This search looks for the biaxial strain in its plane that brings the minimum direct gap of WMoO6 (single layer) to 2.777 eV within 0.020 eV. All runs use r2SCAN in VASP. The available settings were limited to -1, 0, +1 and +2 %.

A first run is made at 0 % and gives 2.604 eV.
The result lies below the target. To find out which way to move, the next run is made at +2 %, which gives 2.905 eV.
From a linear estimate through the last two runs, the target lies near +1.1 %, so the next run is at +1 %, the closest setting available. It gives 2.764 eV.
That result lies close enough to 2.777 eV, so no further run is needed.

All runs described above are listed below in the order in which they were made.

```json
[
  {"strain (%)": 0, "minimum direct gap (eV)": 2.604},
  {"strain (%)": 2, "minimum direct gap (eV)": 2.905},
  {"strain (%)": 1, "minimum direct gap (eV)": 2.764}
]
```